The question here is which of 11 films that contain vanadium has a surface energy of 0.632 J/m², within 0.090 J/m². We calculate the surface energy for one candidate at a time with r2SCAN in the unnamed code. From previous calculations, we already know the mean nearest-neighbour distance of every candidate. They are listed below.

| candidate | crystal structure | film | mean nearest-neighbour distance (Å) |
|---|---|---|---|
| Nb2VSn(010) | Ama2 | 3.7 Å | 2.546 |
| VSbO4(100) | I-4m2 | 3.9 Å | 1.794 |
| Ca2VN3(001) | C2/c | 5.7 Å | 1.953 |
| Ta2VC3(010) | Immm | 10.9 Å | 2.120 |
| V2Ru3Ge2(11-20) | R3m | 6.2 Å | 2.465 |
| V3Al2WC2(11-20) | P3m1 | 7.3 Å | 2.141 |
| V8N(100) | P4_2/mnm | 4.3 Å | 2.152 |
| VPt3(111) | Cu3Au type | 11.3 Å | 2.676 |
| V8Pt(101) | I4/mmm | 8.6 Å | 2.456 |
| V3GeN(110) | Cmcm | 11.5 Å | 2.047 |
| ScVO4(101) | I4_1/a | 4.4 Å | 1.754 |

Earlier results for films that contain vanadium show that those with a larger mean nearest-neighbour distance mostly have a higher surface energy. We use that to pick the next candidate.

Starting with V3GeN(110), we get 2.358 J/m².

The result is above the target, so we move to a smaller mean nearest-neighbour distance and try ScVO4(101), at 1.754 Å. It gives 0.588 J/m².

This crystal meets the target of 0.632 J/m² within the tolerance, and the search ends.